**A worked search through crystals of space group Imm2 that contain nitrogen for a given density**

The question is which of 11 crystals of space group Imm2 that contain nitrogen has a density of 15.513 g/cm³, within 0.200 g/cm³. It is answered by calculating the density of the candidates one by one, with r2SCAN in VASP 6.6.1. Each candidate has a known mean atomic mass, and these values are listed in the following table.

```
candidate     mean atomic mass (u)
B5As2N3                      24.59
Zr2TaNb2N5                   61.92
TaCrN2                       65.24
GaIn2SbN2                    74.86
TaWN2                        98.20
Ga3AsPN                      54.85
Zr2NbCN2                     52.56
YSc2AlInN5                   39.07
Hf2Ti2NbC3N2                 60.97
Zr8TeSe3N8                   60.32
WMo3N2                       83.28
```

Among crystals of space group Imm2 that contain nitrogen, a higher mean atomic mass has mostly been found together with a higher density in earlier results. The search is guided by this rule.

1. The calculation is first made for B5As2N3, giving 4.689 g/cm³.
2. The value is too low. The next candidate is therefore TaWN2, whose mean atomic mass of 98.20 u is higher, and 15.501 g/cm³ is found for it.

This crystal is therefore the one that was looked for, and the search is complete.